An elastic constant C44 of 71 GPa, to within 6 GPa, is sought among 13 crystals of two elements. One candidate at a time is calculated with MACE-MPA-0 in MACE.

The volume per atom of each candidate is known from earlier calculations and is listed in the following table.

| candidate | structure | volume per atom (Å³) |
|---|---|---|
| WSi2 | I4/mmm | 13.51 |
| Nb3Pt | Pm-3n | 17.52 |
| NbO2 | rutile | 12.23 |
| Y2O3 | Ia-3 | 15.33 |
| MnFe2 | I4/mmm | 10.95 |
| Co3Pd | Cu3Au type | 12.16 |
| Mo3Ge | Pm-3n | 15.32 |
| Mg7Hf | Fm-3m | 22.65 |
| Gd2O3 | P-3m1 | 14.43 |
| PtBi | NiAs type | 23.63 |
| CrB2 | P6_3/mmc | 7.84 |
| CuPt8 | I4/mmm | 15.27 |
| Bi5Sb3 | R3m | 35.40 |

For crystals of two elements, a lower elastic constant C44 has mostly been found together with a larger volume per atom in earlier results, and candidates are chosen on this basis. A first calculation is made for Gd2O3, giving 63 GPa. Too low a value calls for a smaller volume per atom, and NbO2, with 12.23 Å³, is calculated next, yielding 70 GPa. The target, 71 GPa, is met by this crystal, which is therefore the one sought.